The target is a band gap of 5.41 eV for BaO2 (I4/mmm), with a tolerance of 0.01 eV. The setting varied is strain along [001] under uniaxial stress, and each point is calculated with DD-RSH-CAM in VASP. Before these calculations, the structures were relaxed with HSE06. Calculations are available only at -3, -2, -1 and 0 %.

At 0 %, the first calculation yields 5.52 eV. Since the first run, at the extreme setting, came out too high, the search can only move in one direction. -2 % comes next and gives 5.41 eV. This meets the target within the tolerance, which ends the search.